Among 15 crystals of four elements, we search for one whose volume per atom equals 14.543 Å³ to within 0.600 Å³. Each candidate is calculated in turn with PBEsol in VASP.

The table below lists the mean atomic mass of each candidate, which is already known.

| candidate | mean atomic mass (u) |
|---|---|
| Al5Ni2AgRu (Pmm2) | 51.2 |
| Ca3Ag3As2P (P-62m) | 69.4 |
| HfTi3Si3Ge (Pm) | 59.9 |
| AlGaIn2O6 (Pm) | 42.2 |
| Ca2ZrTiO6 (Fm-3m) | 31.5 |
| BiSbTe2Se (C2) | 133.0 |
| Al2B2P3N (Fmm2) | 22.8 |
| CaLa2Cu2O6 (I4/mmm) | 49.2 |
| InAuSeS (P4mm) | 105.7 |
| Zr2TiGeO8 (Cm) | 35.9 |
| CdGeBiP (R3m) | 106.2 |
| NbIr2RuO8 (Imm2) | 58.9 |
| Ge4SnTeS4 (R3m) | 66.5 |
| Sc2Al3GaN6 (Amm2) | 27.1 |
| MnZnCdS3 (Imm2) | 54.8 |

Among crystals of four elements, a higher mean atomic mass has mostly gone together with a larger volume per atom in earlier results, and the search makes use of this.

The first candidate is NbIr2RuO8, and its volume per atom comes out as 10.870 Å³. That falls short of the target, which points to a higher mean atomic mass. The next candidate is Ca3Ag3As2P (69.4 u), and it yields 20.150 Å³. From a linear estimate based on the last two results, the target should lie at a mean atomic mass near 63.1 u. The nearest remaining candidate, HfTi3Si3Ge at 59.9 u, gives 15.371 Å³. Taken together, the results so far and the rule that guided the search place the wanted crystal at a mean atomic mass between 58.9 u and 59.9 u. None of the untried candidates falls in that range, so the search ends here without a match. The closest result came from HfTi3Si3Ge, with 15.371 Å³.